At which pressure does the volume per atom of AlFe3 (Fm-3m) come to 11.82 Å³, within 0.04 Å³? The question is addressed by calculations with MEAM, carried out in LAMMPS 22 Jul 2025. Because the runs were restricted to 0, 2.5, 5 and 10 GPa, intermediate settings are not considered here.

A first calculation is made at 5 GPa and gives 11.57 Å³. As the result is too low and pressure lowers the volume per atom, the search moves to 2.5 GPa. That run gives 11.74 Å³.

Since the last step did not go far enough, the setting is moved further in the same direction, to 0 GPa, where the result is 11.93 Å³. The target 11.82 Å³ falls between the results for 0 GPa and 2.5 GPa, which are adjacent settings. Both miss the tolerance. Closest: 2.5 GPa, at 11.74 Å³. A straight line between the two results crosses the target near 1.4 GPa.